Using r2SCAN in VASP 6.6.1, we search for the volume per atom at which the pressure of TiTe2 (fluorite) equals -3.1 GPa within 0.2 GPa. Runs are possible only at 26.327, 27.149, 27.206 and 28.77 Å³.

The first result, at 27.149 Å³, is 0.1 GPa.
It is known that a smaller volume means a higher pressure. With the value too high, the next setting is 27.206 Å³, and it gives 0.0 GPa.
By a straight line through the last two points, the target lies near 28.973 Å³. At 28.77 Å³, the closest available, the result is -3.0 GPa.
The result meets the target of -3.1 GPa within tolerance, and the search is complete.